# Looking through sheets that contain chlorine for the target ionisation energy

We search 12 sheets that contain chlorine for one with an ionisation energy of 7.363 eV, give or take 0.080 eV, running PBE in VASP 6.6.1 for one candidate at a time. The structures come from an earlier relaxation with PBEsol, a different method from the one used here. Earlier calculations give the band gap for each candidate, listed in the table below.

```
candidate   band gap (eV)
AlClO                5.99
CdGeBr4Cl2           1.88
CdGeCl6              2.73
CrCl3                1.89
NaBiCl4              2.86
SrSbSe2Cl            0.37
CdGeBr2Cl4           2.27
NaAgBi2Cl8           1.67
AgBiCl4              1.69
NaNbCl6              2.38
CrClO                0.78
NbAgCl6              1.33
```

Earlier results for sheets that contain chlorine show that those with a larger band gap mostly have a higher ionisation energy. This guides the choice of candidates.

We begin the search at CrClO, which yields 5.594 eV.

Too low. We pick NaBiCl4 with a larger band gap of 2.86 eV and obtain 7.503 eV.

The linear estimate from the last two results points to a band gap near 2.71 eV. The closest remaining candidate is CdGeCl6, at 2.73 eV. Result: 7.673 eV.

CdGeCl6 breaks the expected trend and moves the value away from the target. We note that the band gap is not everything and continue. Since the value is too high, we try CdGeBr2Cl4, which has a smaller band gap (2.27 eV). Result: 7.320 eV.

This crystal fits 7.363 eV, so the search closes after four runs.